This section seeks the strain along [1-100] under uniaxial stress at which AlP (wurtzite) attains a band gap of 1.781 eV, to within 0.010 eV, using PBE as implemented in VASP. Calculations are available only at 0, +1, +2 and +3 %, so the answer can be given only in terms of these settings.

The first run, at 0 %, gives 1.959 eV. With the first run at one end of the range producing a value that was too high, only settings lying on one side were left to examine. Of these, +2 % came next, and the result was 1.774 eV.

The result is thus within the tolerance, which concludes the search after two runs. By interpolation between the runs, a value of exactly 1.781 eV corresponds to a setting of about +1.92 %.